**Finding the share of S replaced by O at which SnS2 (Fd-3m) reaches a target lattice parameter a**

For SnS2 (Fd-3m), the aim is to find the share of S replaced by O at which the lattice parameter a comes to 9.13 Å, within 0.07 Å, using HSE06 calculations in VASP 6.6.1. Within this work, runs are possible at 0, 12.5, 75 and 100 % and at no other settings.

A first run is made at 0 % and gives 10.41 Å. A value that is too high at an end of the range leaves just one direction to go. So the search moves to 75 %. This run gives 9.26 Å.

The direction was right but the step too small, so the run continues further at 100 %, which yields 8.93 Å. Neither of the adjacent settings 75 % and 100 % meets the tolerance, although the target of 9.13 Å lies between their results. The closest result belongs to 75 %, with 9.26 Å. A linear estimate between the two puts the crossing at roughly 85 %.